We now ask which of 9 crystals that contain magnesium has a formation energy of -0.370 eV/atom, within 0.050 eV/atom. The formation energy is calculated with r2SCAN+D3(BJ) in VASP, one candidate at a time. The following table gives the mean nearest-neighbour distance for each candidate, as obtained in earlier calculations.

| candidate | mean nearest-neighbour distance (Å) |
|---|---|
| MgAu2F12 (P-4m2) | 1.946 |
| Mg2SbSe2 (P6_3/mmc) | 2.644 |
| MgCdSnO3 (P4mm) | 2.122 |
| Mg2ZnAs2 (P3m1) | 2.592 |
| Mg2SbTe2 (P6_3/mmc) | 2.865 |
| Mg2In2Te2S3 (P-3m1) | 2.562 |
| MgZnSn2O4 (P4mm) | 2.048 |
| Mg2SbS2 (P6_3/mmc) | 2.546 |
| Li2MgHgF6 (P4/mmm) | 2.142 |

Among crystals that contain magnesium, a larger mean nearest-neighbour distance has mostly gone together with a higher formation energy in earlier results. This helps us decide which candidate to try next.

For MgZnSn2O4, the first crystal we calculate, the formation energy is -1.700 eV/atom.

Since the value is too low, the next candidate should have a larger mean nearest-neighbour distance. We take Mg2ZnAs2, with 2.592 Å, which gives -0.610 eV/atom.

From a linear estimate based on the last two runs, the target should lie at a mean nearest-neighbour distance near 2.712 Å. The closest candidate left is Mg2SbSe2, with 2.644 Å. Its result is -0.535 eV/atom.

This is too low, so we turn to a crystal with a larger mean nearest-neighbour distance: Mg2SbTe2, whose mean nearest-neighbour distance is 2.865 Å. It gives -0.345 eV/atom.

The result lies within the tolerance, which makes this the crystal sought. No further candidates need to be checked.